Screening of crystals that contain rubidium by mean nearest-neighbour distance

Which of 11 crystals that contain rubidium has a mean nearest-neighbour distance of 3.132 Å, within 0.050 Å? The mean nearest-neighbour distance is calculated for one candidate at a time, with PET-OMat-S+D3(BJ) in UPET 0.3.1. Below, the mean atomic mass, already known for every candidate, is listed.

```json
[
  {"candidate": "Rb2SnPbBr6 (P4/mmm)", "mean atomic mass (u)": 97.63},
  {"candidate": "RbIn2AgBr8 (P-1)", "mean atomic mass (u)": 88.52},
  {"candidate": "RbClO4 (F-43m)", "mean atomic mass (u)": 30.82},
  {"candidate": "CsRbIn2BrCl5 (Imm2)", "mean atomic mass (u)": 70.52},
  {"candidate": "Rb2ScAgBr6 (P4/mmm)", "mean atomic mass (u)": 80.32},
  {"candidate": "CsRbPb2I6 (P4/mmm)", "mean atomic mass (u)": 139.42},
  {"candidate": "CsRbPb2Cl6 (P4/mmm)", "mean atomic mass (u)": 84.55},
  {"candidate": "CsRbK2Se6 (Cm)", "mean atomic mass (u)": 77.04},
  {"candidate": "CsRbPb2Br6 (P4/mmm)", "mean atomic mass (u)": 111.22},
  {"candidate": "Rb2NiF6 (Fm-3m)", "mean atomic mass (u)": 38.18},
  {"candidate": "RbAlF4 (P4/mbm)", "mean atomic mass (u)": 31.41}
]
```

A trend known from earlier results for crystals that contain rubidium was used: a higher mean atomic mass mostly goes with a larger mean nearest-neighbour distance.

The calculation for the first candidate, CsRbIn2BrCl5, yields 2.833 Å. Since the value is too low, a candidate with a higher mean atomic mass is chosen. RbIn2AgBr8 (88.52 u) gives 2.727 Å. The result for RbIn2AgBr8 does not follow the rule of thumb and lies further from the target. Other factors besides the mean atomic mass evidently play a part. The search continues. A crystal with a higher mean atomic mass is required, as the last value is too low. CsRbPb2Br6, whose mean atomic mass is 111.22 u, yields 3.195 Å. A straight line through the last two results puts the target at a mean atomic mass of about 108.16 u. Of the remaining candidates, Rb2SnPbBr6 comes closest (97.63 u), and it gives 3.151 Å. The target of 3.132 Å is matched within the tolerance by this crystal, and the search was closed after four runs.